This search seeks the pressure for which Sn (diamond) has an elastic constant C11 of 71 GPa, with a tolerance of 1 GPa. Each run is a PBEsol calculation performed in VASP. Within this study, a crystal can be evaluated at 0, 2, 4 and 6 GPa only.

At 0 GPa, the initial calculation yields 62 GPa.
The first run lay at the limit of the available settings, and its value is too low. Of the settings left, 2 GPa is taken next. The result is 72 GPa.
This agrees with the target of 71 GPa within the tolerance, and the search ends after two runs.